### Search over biaxial strain in the (100) plane for a target density in MoO3 (Cmcm)

The task for MoO3 (Cmcm) is to find the biaxial strain in the (100) plane that brings its density to 4.56 g/cm³, within 0.01 g/cm³, using rev-vdW-DF2 calculations in VASP 6.6.1. Available settings for the runs: -1.6, -0.8, 0, +0.8 and +1.6 %, and no others.

A first run is made at +0.8 % and gives 4.63 g/cm³.

Current result is too high, and stretching a crystal usually lowers its density. That points to +1.6 %, which comes out at 4.56 g/cm³. Close enough to 4.56 g/cm³. Done after two runs.